We search 15 crystals that contain magnesium for a density of 5.76 g/cm³, within 0.10 g/cm³, calculating one candidate at a time with HSE06 in the unnamed plane-wave code. For every candidate, the mean atomic mass is known in advance:

| candidate | mean atomic mass (u) |
|---|---|
| MgTe (wurtzite) | 75.95 |
| Mg2Sn (antifluorite) | 55.77 |
| MgS (rock salt) | 28.18 |
| MgH2 (rutile) | 8.77 |
| MgO (WC type) | 20.15 |
| MgHgSe2 (P-4m2) | 95.71 |
| MgTe (zinc blende) | 75.95 |
| MgSe (wurtzite) | 51.64 |
| MgO (zinc blende) | 20.15 |
| Mg3Sb2 (P-3m1) | 63.29 |
| MgB (CsCl type) | 17.56 |
| MgSe (CsCl type) | 51.64 |
| MgS (zinc blende) | 28.18 |
| MgO (P6_3/mmc) | 20.15 |
| MgH2 (fluorite) | 8.77 |

Previous work on crystals that contain magnesium shows that their mean atomic masses and densities mostly increase together, which guides the selection.

First comes MgSe (wurtzite), whose density is 3.26 g/cm³.

Since the value falls short of the target, MgHgSe2 follows, with a higher mean atomic mass of 95.71 u. It yields 5.71 g/cm³.

That settles the search: this crystal is the one wanted.